The band gap of crystals that contain selenium and a search for a chosen value

We are looking for a crystal among 9 crystals that contain selenium whose band gap is 0.53 eV to within 0.03 eV. The band gap is calculated for one candidate after another, using PBEsol+D3 in SIESTA. Before these calculations, the structures had been relaxed with another method, PBE+D3(BJ). For each candidate we already know the mean atomic mass, as the following table shows.

| candidate | structure | mean atomic mass (u) |
|---|---|---|
| GeSn4Se10 | P-3m1 | 89.15 |
| MgIn2Se4 | R-3m | 81.40 |
| BiSbTeSe2 | R-3m | 123.26 |
| Ga8TeSe7 | P3m1 | 77.39 |
| Sn3Se2S4 | P-1 | 71.37 |
| GaIn2Se2S | Cm | 81.56 |
| AlGa2In3Se3S3 | Cm | 70.33 |
| Ga2TeSe | P-6m2 | 86.50 |
| Se8S | P1 | 73.76 |

For crystals that contain selenium, earlier results show that the mean atomic mass and the band gap mostly move in opposite directions, so that a higher mean atomic mass goes with a smaller band gap. We used this trend to pick the next candidate. The first candidate is MgIn2Se4, and its band gap comes out as 0.28 eV. That is too low. The next candidate should have a lower mean atomic mass, so we choose AlGa2In3Se3S3, with 70.33 u, and obtain 0.77 eV. The last two results define a straight line, which meets the target at a mean atomic mass of about 75.75 u. Of the remaining candidates, Ga8TeSe7 with 77.39 u is nearest to this, and it gives 0.54 eV. So this is the crystal that was sought, and the search ends at this point.